Screening crystals that contain hafnium by Young's modulus

Which of these 11 crystals that contain hafnium has a Young's modulus of 421.88 GPa, give or take 10.00 GPa? We work through them one by one with PET-OMAD-S runs in UPET 0.3.1.

Earlier calculations give the mean nearest-neighbour distance for all candidates, collected in this table.

```
candidate,mean nearest-neighbour distance (Å)
HfVWC3 (P3m1),2.150
Zr2HfMoC4 (Cm),2.248
Sr3Hf3Al16 (C2/m),2.730
YHf2Nb (Pmm2),3.024
Hf4TiTa5Si6 (P3),2.622
Hf6W6BiSb3 (R3),2.709
ZrHf5N6 (C2/m),2.233
Hf2TaC2N (P-3m1),2.247
HfTa2V2C5 (Immm),2.126
HfSnS4 (P2_1),2.500
Hf4Ta5MoSi6 (P3),2.621
```

Among crystals that contain hafnium, a larger mean nearest-neighbour distance mostly goes with a lower Young's modulus in earlier results. We use that to guide the choice.

Starting with HfSnS4: 84.29 GPa.

Below target. Next is HfTa2V2C5, with a smaller mean nearest-neighbour distance (2.126 Å). Result: 420.45 GPa.

HfTa2V2C5 meets the target with 420.45 GPa, after two runs.